The question is at which thickness of a film with (0001) faces the mean nearest-neighbour distance of Ru (hcp) reaches 2.6820 Å. A tolerance of 0.0010 Å is allowed. Calculations with EAM in LAMMPS answer it. The search is limited to the settings 4.2, 8.5, 12.7 and 17 Å.

The search begins at 8.5 Å. This gives 2.6596 Å. This is too low. One run does not show which way to go. A second run at 17 Å gives 2.6559 Å. This moved away from the target. We turn around and try 4.2 Å. The value is 2.6821 Å. This is within the tolerance. The search ends.